At which pressure does the volume per atom of Re2W2TeSe3S4 (Pm) reach 18.59 Å³, within 0.03 Å³? Calculations with PBE+D3(BJ) in VASP answer this. We are restricted to the settings 0, 0.5, 1, 1.5 and 2 GPa, since these are the only ones for which calculations can be run.

A first calculation at 0 GPa yields 18.96 Å³.

It helps here to recall that pressure lowers the volume per atom. The value obtained so far is too high, so the next run uses 1 GPa, on the side this indicates, and yields 18.61 Å³. With this result inside the tolerance, the search is complete. It took two runs.